The target is a density of 16.196 g/cm³ ± 0.004 g/cm³ for Ta2W2CN (P2/m). The strain along [100] under uniaxial stress is varied, and each setting is evaluated with MACE-MPA-0 in MACE 0.3.16. No settings other than -1.5, -0.75, 0, +0.75 and +1.5 % are accessible in the calculations.

The first run, at +0.75 %, gave 16.156 g/cm³. As the result is too low and stretching a crystal usually lowers its density, the search was moved accordingly. With 0 %, 16.183 g/cm³ was obtained. The change was in the right direction but insufficient, and -0.75 % was therefore tried next, yielding 16.205 g/cm³. Between -0.75 % and 0 %, two adjacent settings, the target of 16.196 g/cm³ is crossed, but neither result is close enough to it. The nearest value is 16.205 g/cm³, for -0.75 %. By linear interpolation, the target would be reached at about -0.44 %.